We ask at which share of Pd replaced by Pt the longitudinal speed of sound of ScPdSb (half-Heusler) reaches 4.976 km/s, within 0.020 km/s, and answer this with r2SCAN calculations in the unnamed code. No settings other than 0, 25, 50, 75 and 100 % were considered in the runs.

A first calculation at 25 % gives a value of 4.876 km/s.

That falls short of the target. To learn which way the value moves, a second run is made at 75 %, yielding 4.725 km/s.

Since the value moved in the wrong direction, we turn to 0 %, on the opposite side, which gives 4.977 km/s.

The value falls within the tolerance, and the search stops here, having used three runs.

To reach exactly 4.976 km/s, an interpolation between the runs suggests a setting of about 0.2 %.